**Worked example: tuning the volume per atom of Ge5C7 (P3m1) through the biaxial strain in the (0001) plane**

Suppose we need Ge5C7 (P3m1) with a volume per atom of 11.064 Å³, within 0.030 Å³. Which biaxial strain in the (0001) plane achieves this? Calculations with GFN1-xTB in tblite will tell. Calculations are available only at the following settings: -3, -2, -1 and 0 %.

We begin at -1 % and obtain 11.446 Å³. Recall that stretching a crystal usually gives it more volume. The value so far being too high, the next run takes -2 %, and the result is 11.253 Å³.

Fitting a straight line to the last two results puts the target at roughly -3.0 %. Running at -3 %, the nearest setting, gives 11.062 Å³. Since this result is within the tolerance of the target, no further run is needed.